**Adjusting the biaxial strain in the (001) plane to reach a wanted volume per atom in ZrN (rock salt)**

Problem: at which biaxial strain in the (001) plane does the volume per atom of ZrN (rock salt) reach 12.164 Å³, within 0.030 Å³? We answer this with calculations using rSCAN in GPAW. Only the settings -1.2, 0, +1.2 and +2.4 % are available for the calculations.

Start with a run at 0 %. This gives 11.952 Å³. The value so far is too low. We know that stretching a crystal usually gives it more volume. This tells us which side to search. The next setting is +1.2 %, and it gives 12.181 Å³.

This lies within the tolerance, so we are done. Interpolation between the calculated points gives about +1.11 % for exactly 12.164 Å³.